For LaYGeI2 (single layer), we searched for the biaxial strain in its plane that brings the minimum direct gap to 0.472 eV, allowing a deviation of 0.010 eV, using PBE as implemented in PySCF 2.15.1. Runs are available at -0.75, 0, +0.75 and +1.5 % and at no other settings.

At 0 %, the starting point, the result is 0.438 eV. The result is below the target, but from one run the direction to take is unclear. A run at +1.5 % gives 0.542 eV. From a straight line through the last pair of results, the target should be reached near +0.49 %. The nearest setting available to us is +0.75 %, and it yields 0.492 eV. None of the settings gives a result within the tolerance. The target, 0.472 eV, falls between the results for 0 % and +0.75 %, which sit next to each other in the list. Of these, +0.75 % comes closer, with 0.492 eV, while a straight-line estimate between the two gives about +0.47 %.